Which of 8 crystals of space group Cm that contain nickel has a longitudinal speed of sound of 6.63 km/s, within 0.07 km/s? The candidates were calculated one at a time with SevenNet-l3i5 in SevenNet to answer this.

The mean atomic mass, already known for each candidate, is listed in the following table.

| candidate | mean atomic mass (u) |
|---|---|
| ZnNiAgPd | 84.59 |
| CoNiCu2 | 61.18 |
| CoNiPd2 | 82.62 |
| Hf6Co3NiSi6 | 92.18 |
| GaNiAgPd | 85.68 |
| Ni3AgSn2Sb | 91.88 |
| Al2CoNi | 42.90 |
| Ni2Pt7Ir | 167.52 |

Among crystals of space group Cm that contain nickel, a higher mean atomic mass has mostly gone along with a lower longitudinal speed of sound in earlier results, which served as a guide in this search.

The first candidate is Hf6Co3NiSi6, whose longitudinal speed of sound comes out as 5.17 km/s. As the result falls short of the target, Al2CoNi, with a lower mean atomic mass of 42.90 u, is calculated next and gives 6.68 km/s. The value is close enough to 6.63 km/s to identify this crystal as the one sought, after two runs.